**Elastic constant C33 across crystals that contain indium: looking for a match**

I want to find which of 14 crystals that contain indium has an elastic constant C33 of 183.7 GPa, within 7.0 GPa. I calculate the elastic constant C33 for one candidate at a time with MACE-MPA-0 in MACE.

I collected the formation energy of the candidates from earlier calculations:

| candidate | structure | formation energy (eV/atom) |
|---|---|---|
| Sc2GaInO6 | P-6m2 | −2.687 |
| In5BN6 | R3 | 0.036 |
| GaIn3As4 | P3m1 | −0.260 |
| AlIn2N3 | P-3m1 | −0.141 |
| GaIn3Cd2O8 | R-3m | −1.642 |
| GaInBi2O6 | P-6m2 | −1.575 |
| GaIn4Sb5 | I-4m2 | −0.122 |
| ScAlIn2N4 | I-4 | −0.719 |
| In2Ni | I4/mcm | −0.140 |
| In4C3 | R-3m | 1.041 |
| Sc6ZnInC2 | P4/mmm | −0.588 |
| ScIn3O6 | R3 | −2.195 |
| Ga2InB2Sb5 | R3m | 0.244 |
| InAgSe2 | P3m1 | −0.365 |

Earlier results for crystals that contain indium show that those with a higher formation energy mostly have a lower elastic constant C33. I use this to choose the next candidate.

1. First run: GaIn3Cd2O8, with an elastic constant C33 of 207.0 GPa.
2. Above target. Next candidate: ScAlIn2N4, formation energy −0.719 eV/atom, which is higher. It gives 170.4 GPa.
3. The result is below the target, so I picked GaInBi2O6, with a lower formation energy of −1.575 eV/atom. Result: 188.1 GPa.

This is within tolerance, so the search ends here after three runs.